At which biaxial strain in the (001) plane does the volume per atom of Zn4TeS3 (Cm) reach 21.272 Å³, within 0.030 Å³? This section answers the question with PBEsol calculations in VASP 6.6.1. Calculations are available only at -3, -2, -1 and 0 %.

The first run, at -1 %, gives 21.048 Å³.
So far the value is too low. It is known that stretching a crystal usually gives it more volume. The next run accordingly used 0 % and obtained 21.275 Å³.
This satisfies the tolerance around the target 21.272 Å³, and the search concludes after two runs.